# The biaxial strain in the (0001) plane required for a prescribed effective hole mass in Ga4SeS3 (P3m1)

Using GPAW 26.7.0 at the PBE+D3(BJ) level, I search for the biaxial strain in the (0001) plane that brings the effective hole mass of Ga4SeS3 (P3m1) to 0.347 mₑ, with a tolerance of 0.005 mₑ. Only the settings 0, +1.2, +2.4 and +3.6 % could be computed, so the answer has to be chosen from among them.

I start at +2.4 % and obtain 0.284 mₑ. Since the result is too low and one run does not indicate the direction, I add a run at 0 %, which gives 0.349 mₑ. The result agrees with 0.347 mₑ within the tolerance, which concluded the search. In total I made two runs. I estimate by interpolation between the runs that 0.347 mₑ exactly is reached at about +0.07 %.